The aim is the pressure at which CoRuSi4 (R-3m) has a lattice parameter a of 3.70 Å, within 0.01 Å. Runs with PBE in CP2K 2026.2 are used to find it. Runs are available only at 0, 2, 4 and 8 GPa.

The search starts at 4 GPa, which gives 3.73 Å.

So far the value was too high. The next setting, 8 GPa, lies on the side indicated by the fact that pressure usually shortens the lattice parameters. Its result was 3.70 Å. This is within the tolerance. The search ends after two runs.